There are 8 crystals that contain lanthanum to choose from. The target is an elastic constant C33 of 161.63 GPa, with a tolerance of 5.00 GPa. The candidates are calculated one after another with MACE-MPA-0 in MACE 0.3.16. Earlier calculations give the mean nearest-neighbour distance for every candidate. We collect them in the following table.

```
candidate            mean nearest-neighbour distance (Å)
LaLuY2O6 (P3m1)                                     2.31
LaAsO4 (I4_1/amd)                                   1.85
La2MoN2O2 (P-6m2)                                   2.29
LaCu3S3 (R-3)                                       2.43
La2Ti2TeO5 (P4/mmm)                                 2.24
LaYSe3 (P3m1)                                       2.93
La2BeSnO6 (R-3)                                     2.03
LaMg2Al3 (P6/mmm)                                   2.91
```

Among crystals that contain lanthanum, a larger mean nearest-neighbour distance mostly goes with a lower elastic constant C33. This is known from earlier results. It helps us choose the next candidate.

1. The search begins with La2MoN2O2. Its elastic constant C33 is 250.39 GPa.
2. The last result is above the target. So I looked for a larger mean nearest-neighbour distance. LaMg2Al3 has a mean nearest-neighbour distance of 2.91 Å and gives 128.53 GPa.
3. Since the value is too low, the search moves to a smaller mean nearest-neighbour distance. The next candidate is LaCu3S3, with 2.43 Å. It gives 130.14 GPa.
4. This is too low. The next choice is LaLuY2O6, which has a smaller mean nearest-neighbour distance of 2.31 Å. Its result is 161.04 GPa.

This crystal meets the target. No further candidates need to be checked.